Target: a lattice parameter c of 18.108 Å for TiW7 (Cmmm), tolerance 0.006 Å. Variable: share of W replaced by Ta. Calculations: EAM in LAMMPS 22 Jul 2025. Runs are available only at the following settings: 0, 3.57, 7.14 and 14.29 %.

A first calculation at 3.57 % returns 18.082 Å.

With the value too low and no direction yet known, the next setting is 7.14 %. Result: 18.110 Å.

This is within tolerance of the target, and the search ends.